For Si2GeSnO8 (Imm2), the aim is a band gap of 5.17 eV, within 0.06 eV, and the biaxial strain in the (010) plane needed for it is sought through calculations with HSE06 in the unnamed code. Structural relaxation preceded these calculations and was done with PBEsol. Runs could be performed at -2, -1, 0, +1 and +2 % and at no other settings.

At 0 %, the first run yields 4.59 eV. Too low as it stands, the result leaves the direction open, so the next run is placed at −1 %. It gives 4.90 eV. On a straight line through the two latest results, the target falls at about −1.9 %, and the run at −2 %, the nearest available setting, gives 5.21 eV. That result is within the tolerance, and no further runs were needed.